## Target change in volume per atom among gallium-doped crystals

One candidate at a time, HISS calculations in the unnamed code give the change in volume per atom of 13 gallium-doped crystals, until one reaches -1.011 % within 0.100 %. Earlier calculations give the distance to the site's neighbours of each candidate, listed below.

<table>
<tr><th>candidate</th><th>crystal structure</th><th>defect</th><th>mean distance to neighbours (Å)</th></tr>
<tr><td>TiAlCu2</td><td>Heusler</td><td>Ga-doped, cell of 32 atoms</td><td>2.598</td></tr>
<tr><td>InPt7</td><td>Fm-3m</td><td>Ga-doped, cell of 64 atoms</td><td>2.754</td></tr>
<tr><td>PdPt2</td><td>I4/mmm</td><td>Ga-doped, cell of 27 atoms</td><td>2.728</td></tr>
<tr><td>Zr5Si3</td><td>P6_3/mcm</td><td>Ga-doped, cell of 32 atoms</td><td>2.940</td></tr>
<tr><td>ZnAl2O4</td><td>spinel</td><td>Ga-doped, cell of 56 atoms</td><td>1.964</td></tr>
<tr><td>Nb3In</td><td>Pm-3n</td><td>Ga-doped, cell of 32 atoms</td><td>2.865</td></tr>
<tr><td>CdSiSnO5</td><td>C2/c</td><td>Ga-doped, cell of 32 atoms</td><td>1.815</td></tr>
<tr><td>Mo3Sn</td><td>Pm-3n</td><td>Ga-doped, cell of 32 atoms</td><td>2.758</td></tr>
<tr><td>Ti10Si3Ge3</td><td>P-62m</td><td>Ga-doped, cell of 32 atoms</td><td>2.742</td></tr>
<tr><td>W2B</td><td>I4/mcm</td><td>Ga-doped, cell of 24 atoms</td><td>2.465</td></tr>
<tr><td>Al5Mo</td><td>R-3c</td><td>Ga-doped, cell of 48 atoms</td><td>2.782</td></tr>
<tr><td>La4InTe3</td><td>I4/mmm</td><td>Ga-doped, cell of 32 atoms</td><td>3.147</td></tr>
<tr><td>CdTe</td><td>wurtzite</td><td>Ga-doped, cell of 36 atoms</td><td>2.814</td></tr>
</table>

The choice is guided by earlier results for gallium-doped crystals: where the distance to the site's neighbours is larger, the change in volume per atom is mostly smaller.

The search begins with Ga-doped ZnAl2O4, at 0.578 %. The value is above the target. A candidate with a larger distance to the site's neighbours, Ga-doped TiAlCu2 at 2.598 Å, gives -0.124 %. This is too high, so a crystal with a larger distance to the site's neighbours is next: Ga-doped Nb3In, at 2.865 Å. It gives -1.005 %. The result is within tolerance, and the search ends with this crystal after three runs.